# The work function of TaSi2 (P6_222) as a function of thickness of a film with (0001) faces

The aim is to determine at which thickness of a film with (0001) faces the work function of TaSi2 (P6_222) reaches 4.350 eV, within 0.007 eV. This is addressed with calculations at the PBE level in VASP 6.6.1. Calculations are available only at 4.4, 6.6, 8.8 and 11 Å.

A first calculation at 11 Å yields 4.201 eV.

A value that is too low at the very edge of the range leaves only one direction open. Accordingly, 6.6 Å is tried next, with a result of 4.231 eV.

Since the previous step went the right way but fell short, the next setting lies further on, at 4.4 Å. It gives 4.346 eV.

The value is thus close enough to the target of 4.350 eV, and the search concludes.